Finding the strain along [110] under uniaxial stress at which BN (zinc blende) reaches a target volume per atom

Target: a volume per atom of 5.764 Å³ (tolerance 0.010 Å³) for BN (zinc blende), to be reached by adjusting the strain along [110] under uniaxial stress. Method PBEsol, code VASP 6.6.1. The choice of setting is restricted to -2.4, -1.2, 0, +1.2 and +2.4 %.

A first calculation at 0 % yields 5.870 Å³. Because stretching a crystal usually gives it more volume, a value that is too high calls for a move toward −1.2 %. That run gives 5.815 Å³. A linear estimate from the last two runs puts the target near −2.3 %. The next run is at −2.4 %, the closest setting available, and gives 5.759 Å³. This is within the tolerance, and the search ends after three runs.